### Progress report: strain along [110] under uniaxial stress and the uniaxial stress of HfCoNiSi2 (I-4m2)

The question for HfCoNiSi2 (I-4m2) is at which strain along [110] under uniaxial stress its uniaxial stress reaches -0.91 GPa, within 0.20 GPa. I am answering it with PBEsol calculations in VASP. I can only run calculations at the following settings: -1, -0.5, +0.5 and +1 %.

At +1 % I get 2.08 GPa. The value so far was too high. Since more stretching needs more tensile stress, I moved to +0.5 %, on the side this points to, and obtained 1.02 GPa. Fitting a line to the last two runs puts the target at about -0.41 %, so I went to -0.5 % as the nearest setting. It gives -0.89 GPa. With that, the target of -0.91 GPa is met within the tolerance, after three runs in total.